Out of 10 crystals of space group P6_3/mmc, I wanted one whose formation energy came to −0.815 eV/atom within 0.030 eV/atom. I ran mBEEF calculations in VASP, one candidate after another.

The volume per atom of each candidate was already known from earlier calculations:

```
candidate,volume per atom (Å³)
OsB2,8.841
Ta2Al3Pt,15.067
Ta2Al3Ni,14.309
AlAuS2,19.388
RuB2,8.731
LiAlS2,19.222
AlAgS2,19.755
AlCuS2,18.666
Cu3Au,12.748
Cu3Pd,12.266
```

I relied on a trend seen in earlier results for crystals of space group P6_3/mmc: a larger volume per atom mostly came with a lower formation energy.

1. My first pick was Cu3Au, with a result of −0.074 eV/atom.
2. Too high, so I moved to a larger volume per atom and tried AlAgS2, whose volume per atom is 19.755 Å³. The result was −0.849 eV/atom.
3. A straight line through the last two results put the target at a volume per atom of about 19.448 Å³. Of the crystals left, AlAuS2 came nearest (19.388 Å³), and it gave −0.835 eV/atom.

Since that was close enough to −0.815 eV/atom, this crystal was the one sought.